Here 10 indium-doped crystals are searched for a change in volume per atom of 2.5 %, within 0.1 %. PBEsol runs in VASP take them one after another. Below, the distance to the site's neighbours of each candidate, taken from earlier calculations.

| candidate | crystal structure | defect | mean distance to neighbours (Å) |
|---|---|---|---|
| Si7Ge | R3m | In-doped, cell of 32 atoms | 2.5391 |
| Ge2Sb2Te5 | Cm | In-doped, cell of 36 atoms | 3.0361 |
| Mg3Zn3Se5O | R3 | In-doped, cell of 24 atoms | 2.3480 |
| AlMoSi | P3_212 | In-doped, cell of 27 atoms | 2.7416 |
| Cd5Te4S | R3m | In-doped, cell of 30 atoms | 2.7612 |
| MgZnO2 | P3m1 | In-doped, cell of 36 atoms | 2.1039 |
| Mg3Sb2 | P-3m1 | In-doped, cell of 30 atoms | 3.0277 |
| ZrHfO4 | Cmmm | In-doped, cell of 24 atoms | 2.1611 |
| Mg2SiSnN4 | I-4 | In-doped, +3% biaxial strain in the (001) plane, cell of 32 atoms | 2.1160 |
| GaAlN2 | Cm | In-doped, cell of 36 atoms | 2.1066 |

Among indium-doped crystals, those with a larger distance to the site's neighbours mostly have a smaller change in volume per atom, according to earlier results. The choice follows that. In-doped Cd5Te4S comes first, with a change in volume per atom of 1.3 %. To bring the value up, the next candidate has a smaller distance to the site's neighbours: In-doped Mg3Zn3Se5O (2.3480 Å). It returns 2.3 %. Joining the last two results by a straight line points to a distance to the site's neighbours of roughly 2.2654 Å. In-doped ZrHfO4 lies nearest with 2.1611 Å and yields 1.1 %. Against the tendency, In-doped ZrHfO4 landed further from the target. Clearly distance to the site's neighbours alone does not decide. To bring the value up, the next candidate has a smaller distance to the site's neighbours: In-doped MgZnO2 (2.1039 Å). It returns 2.5 %. That matches 2.5 % within the tolerance, so this is the crystal.